This section identifies which of 10 germanium-doped crystals has a substitution energy of 1.572 eV, within 0.070 eV. The substitution energy is calculated for one candidate at a time with PET-OMat-S in UPET 0.3.1. Values of change in volume per atom for the candidates, obtained in earlier calculations, are collected in the table below.

\begin{tabular}{lrrr}
\hline
candidate & crystal structure & defect & change in volume (\%) \\
\hline
Na2Mg2SbAs & Pmma & Ge-doped, cell of 24 atoms & -2.0 \\
ScBiTeO2 & I4mm & Ge-doped, cell of 25 atoms & -1.6 \\
Ga4AsN3 & P-43m & Ge-doped, cell of 32 atoms & 0.3 \\
Al10WMo & P312 & Ge-doped, cell of 48 atoms & 0.1 \\
In4PN3 & P-43m & Ge-doped, cell of 32 atoms & 1.1 \\
Ti3Ta3Al2C4 & P3m1 & Ge-doped, cell of 48 atoms & -0.3 \\
ZrSiO4 & I4\_1/amd & Ge-doped, cell of 36 atoms & 1.3 \\
PdPtSi & half-Heusler & Ge-doped, cell of 24 atoms & 1.0 \\
Al3GaIn3As7 & R3m & Ge-doped, cell of 42 atoms & 0.2 \\
Ga3Sb2As & P3m1 & Ge-doped, cell of 24 atoms & -0.3 \\
\hline
\end{tabular}

Among germanium-doped crystals, a larger change in volume per atom has in earlier results mostly gone together with a higher substitution energy, and the selection follows this relation.

1. For the first candidate, Ge-doped Ti3Ta3Al2C4, the calculation gives 0.112 eV.
2. A result below the target calls for a crystal with a larger change in volume per atom. The next candidate, Ge-doped ZrSiO4 (1.3 %), gives 3.717 eV.
3. A linear estimate from the last two results puts the target near a change in volume per atom of 0.3 %. The nearest remaining candidate is Ge-doped Ga4AsN3, at 0.3 %, which yields 0.756 eV.
4. The value lies below the target. The search therefore moves to Ge-doped In4PN3, with a larger change in volume per atom of 1.1 %, and obtains 2.015 eV.
5. Joining the two latest results by a straight line gives a change in volume per atom of roughly 0.8 % for the target. Among those left, Ge-doped PdPtSi (1.0 %) is nearest, and its result is 0.802 eV.

The search ended without a match. The results so far and the rule that guided the search place the wanted crystal at a change in volume per atom between 1.0 % and 1.1 %, but none of the untried candidates lies in that range. The closest result was that of Ge-doped In4PN3, at 2.015 eV.